### Tuning the lattice parameter a of MgZn3O4 (Amm2) by adjusting the share of Zn replaced by Cd

At what share of Zn replaced by Cd does the lattice parameter a of MgZn3O4 (Amm2) reach 3.418 Å, to within 0.010 Å? Calculations with SevenNet-l3i5 in SevenNet 0.13.0 answer the question. Any answer has to come from a short list, since runs are available at 0, 33.3, 66.7 and 100 % and nowhere in between.

The opening run is made at 100 % and returns 3.524 Å.

The search began at an extreme setting, and the result came out too high. That leaves settings on one side only. Trying 66.7 % next gives 3.419 Å. Close enough to the target of 3.418 Å, that result ends the search.